Searching among crystals that contain gallium for a given band gap

The task was to find which of 11 crystals that contain gallium had a band gap of 1.7 eV, within 0.1 eV. The band gap was calculated with vdW-DF-cx in SIESTA 5.4.2 for one candidate at a time. All crystals had first been relaxed with PBE, and these structures were then used for the calculations.

Before the search began, the mean atomic mass of each candidate was known. It is given below.

| candidate | structure | mean atomic mass (u) |
|---|---|---|
| GaIn3Sb4 | Cm | 112.7 |
| Sc3GaB2N6 | Cm | 25.9 |
| Sc2AlGaInN5 | Cm | 37.1 |
| GaIn4As4P | Cm | 86.0 |
| Al3GaB2N6 | Cm | 21.4 |
| GaIn3N4 | Cm | 58.8 |
| Ga3InN4 | Pc | 47.5 |
| GaIn3P4 | Cm | 67.3 |
| GaIn2BiO6 | R3 | 60.4 |
| GaIn3As4 | Cm | 89.2 |
| NbGaPb2O6 | P4/mmm | 67.3 |

For crystals that contain gallium, earlier results had shown that a higher mean atomic mass mostly went with a smaller band gap. The next candidate was chosen with this in mind.

First, Ga3InN4 was calculated, giving a band gap of 1.0 eV. This was too low, so a crystal with a lower mean atomic mass was chosen next: Sc3GaB2N6, whose mean atomic mass was 25.9 u. It gave 1.7 eV. This was the crystal that was being looked for, so the search ended.